We look for the pressure that brings the maximum zone-centre phonon frequency without LO shift of TiRu (CsCl type) to 222.4 cm⁻¹, to within 0.7 cm⁻¹, calculating with MACE-MPA-0 in MACE 0.3.16. The settings available for the runs were 0, 1.5, 3, 4.5 and 6 GPa, and no others.

The search begins at 0 GPa, with a result of 209.1 cm⁻¹. Our first run used the outermost setting there is, and the value it gave is too low. That leaves just one side to explore, so we move on to 1.5 GPa, which yields 212.7 cm⁻¹. A linear estimate from the last two runs puts the target near 5.5 GPa, so we run at 6 GPa, the closest setting available, and get 222.5 cm⁻¹. The result is within the tolerance, so the search is complete after three runs in total.